The goal is a mean nearest-neighbour distance of 2.1556 Å for Ta2Nb2CN3 (Cm), give or take 0.0006 Å. The question is what strain along [100] under uniaxial stress gets there. We use r2SCAN calculations in VASP to find out. Runs were possible at a fixed set of settings only. These were -1.5, 0, +1.5 and +3 %.

A first calculation at 0 % gives 2.1602 Å.

It is known that stretching a crystal usually moves its atoms apart. With the value too high, the search turns to -1.5 %. The result there is 2.1554 Å.

That is within the tolerance, and the search ends.